## Which biaxial strain in the (001) plane gives SiC7 (P-43m) the wanted minimum optical phonon frequency?

For SiC7 (P-43m), the task is to find the biaxial strain in the (001) plane at which the minimum optical phonon frequency comes to 514 cm⁻¹, give or take 1 cm⁻¹. The runs were done with PBE in SIESTA 5.4.2. One thing to be aware of is that the setting cannot be varied freely. Runs are possible at 0, +0.8, +1.6 and +2.4 % and at no other values.

A first run at 0 % gives 523 cm⁻¹. Starting at an extreme setting has a useful consequence here: the value was too high, so every remaining candidate lies on the same side. The next run used +1.6 % and returned 517 cm⁻¹.

From the last two runs, a linear estimate gives about +2.40 %. Taking the nearest available setting, +2.4 %, the result is 514 cm⁻¹. This result is within the tolerance, which ends the search.